This section determines, by PET-OMat-S calculations in UPET, the biaxial strain in the (10-10) plane for which the density of In2PN (P3m1) is 5.471 g/cm³, within 0.007 g/cm³. Runs are restricted to the settings -0.8, 0, +0.8 and +1.6 %.

Starting at 0 %, the calculation gives 5.421 g/cm³. At this stage the result was too low. It is known that stretching a crystal usually lowers its density. Accordingly, the search moved to −0.8 %, where the calculated value was 5.471 g/cm³. This satisfies the tolerance. In total the search comprised two runs.